# Crystals of space group P2/m selected by their density

The aim is to find, among 10 crystals of space group P2/m, a crystal with a density of 5.538 g/cm³, allowing 0.400 g/cm³. Calculations with PET-MAD-S 1.6 in UPET are done for one candidate after another. Each candidate's mean atomic mass, known beforehand, appears in the table below.

| candidate | mean atomic mass (u) |
|---|---|
| TiTaRe2 | 150.3 |
| TaNbRe2 | 161.6 |
| Ga3SbAs2 | 80.1 |
| AlCu | 45.3 |
| Cu2AuPdSn4 | 113.2 |
| Si3Ge | 39.2 |
| Ta5W3 | 182.0 |
| Sc2AlInN4 | 36.0 |
| ZrTi2MoC4 | 41.4 |
| MgSnPb4S6 | 97.0 |

Within crystals of space group P2/m, earlier results link a higher mean atomic mass to a higher density in most cases, which offers a guide for the search.

1. The search starts with TaNbRe2, whose density is found to be 16.645 g/cm³.
2. Since the value is too high, we move to a crystal with a lower mean atomic mass, namely AlCu at 45.3 u. Its result is 5.699 g/cm³.

Since this result falls within the tolerance, this is the crystal that was sought, found after two runs.